The aim is to find, among 12 crystals of three elements, a crystal whose formation energy comes to -2.98 eV/atom within 0.10 eV/atom. The formation energy of one candidate at a time is calculated with MACE-MPA-0 in MACE. Earlier calculations supply the mean nearest-neighbour distance of the candidates, and the table below gathers these values.

| candidate | mean nearest-neighbour distance (Å) |
|---|---|
| ZnIn2O4 (I4/mmm) | 1.9882 |
| AlGaRu2 (P4/mmm) | 2.6155 |
| ScNbO4 (Cmmm) | 2.0269 |
| ThGeO4 (I4_1/amd) | 1.8760 |
| Cd5HgTe6 (P3m1) | 2.8789 |
| In5AsP4 (I-4m2) | 2.5984 |
| CuBiO2 (P4mm) | 2.1202 |
| TaVCo6 (Cmmm) | 2.4891 |
| Sc6InN7 (C2/m) | 2.2221 |
| Zn5Se2S3 (Imm2) | 2.3917 |
| Hf2Ti3N5 (I4/mmm) | 2.1371 |
| Li9Sb2As (Immm) | 2.7014 |

Earlier results for crystals of three elements show that those with a larger mean nearest-neighbour distance mostly have a higher formation energy, and this guided the choice of candidates. A first calculation, for AlGaRu2, returns -0.48 eV/atom. That result is too high, so the next candidate is a crystal with a smaller mean nearest-neighbour distance: ZnIn2O4, whose mean nearest-neighbour distance is 1.9882 Å. It gives -1.16 eV/atom. Since the value lies above the target, the search moves to a smaller mean nearest-neighbour distance and takes ThGeO4 (1.8760 Å), which yields -2.96 eV/atom. This crystal is the one that was looked for, and the search stopped here.